We search 9 crystals that contain gallium for a band gap of 3.3 eV, allowing 0.1 eV either way. One candidate at a time, the band gap is calculated with HSE06@PBE in GPAW. The structures used here come from an earlier relaxation with PBEsol. Here is the mean atomic mass of each candidate, known before the search begins.

```
candidate	structure	mean atomic mass (u)
Al2Ga5BiO12	R3	40.2
GaAlN2	P4/mmm	31.2
InGaZnO4	Imma	44.8
AlGa3O6	Cm	33.2
GaAl3N4	P-43m	25.8
AlGa2BN4	Cm	29.2
AlGa5As6	Pmm2	68.8
AlGa2In5P8	Pm	61.8
NaGaSe2	I4/mcm	62.7
```

Among crystals that contain gallium, a higher mean atomic mass usually goes with a smaller band gap, according to earlier results. This helps us decide which candidate to try next.

1. Our first calculation is for AlGa2BN4, with a result of 4.1 eV.
2. We are too high, which points to a crystal with a higher mean atomic mass. With 40.2 u, Al2Ga5BiO12 fits, and it gives 3.3 eV.

So this crystal is the one we were searching for, and we can stop here.